The goal is the share of Sb replaced by As at which In4Sb3P (Pmm2) has a formation energy of -0.1923 eV/atom, to within 0.0060 eV/atom. Each run uses PBEsol in VASP. Only 0, 33.3, 66.7 and 100 % are open to calculation.

At 33.3 %, the result is -0.1131 eV/atom. The value is too high, and one point gives no direction. A second run at 0 % gives -0.0796 eV/atom. The direction was wrong. We turn to 66.7 %, on the other side, which gives -0.1485 eV/atom. That is closer, yet still short of the target. So we continue to 100 % and get -0.1918 eV/atom. That is within the tolerance, so no further run is needed. Total: four runs.